Among 13 crystals of space group Pm that contain germanium, the aim is one with a bulk modulus of 171.7 GPa, give or take 3.0 GPa. The bulk modulus is calculated with SevenNet-0 in SevenNet for one candidate after another.

For every candidate, the volume per atom is known from previous calculations:

```
candidate      volume per atom (Å³)
Si3Ge2SnN8                   12.297
Ni3PtSi2Ge2                  13.712
ZrSiGeSnO8                   10.847
Ti3Co2NiSi2Ge                13.263
GeSn5N8                      16.586
V2W2Si5Ge3                   13.934
PdRu3SiGe3                   15.214
Ni8Si7Ge                     12.368
Co2Ni3Pd3Ge8                 14.562
Co5Ni3Si3Ge5                 12.727
Ni2Pt2SiGe3                  14.903
Ni2PdPtGe4                   15.110
HfCo2Si4Ge                   14.938
```

Earlier results for crystals of space group Pm that contain germanium show that those with a larger volume per atom mostly have a lower bulk modulus, which helps guide the choice.

The search starts with Ni2Pt2SiGe3, which gives 128.9 GPa.

To bring the value up, a crystal with a smaller volume per atom is chosen: Co5Ni3Si3Ge5, at 12.727 Å³. It gives 161.4 GPa.

By a linear estimate from the last two results, the target lies near a volume per atom of 12.037 Å³. The closest remaining candidate is Si3Ge2SnN8, at 12.297 Å³, which yields 177.2 GPa.

Going by a straight line through the last two results, the target should sit at a volume per atom of about 12.447 Å³. Next comes Ni8Si7Ge (12.368 Å³), giving 161.4 GPa.

In the end, no crystal turned up. Between 12.297 Å³ and 12.368 Å³ is where the volume per atom of the sought crystal ought to fall, according to both the rule behind the search and the values obtained so far, but every candidate not yet tried lies outside that band. The best near miss was Si3Ge2SnN8, at 177.2 GPa.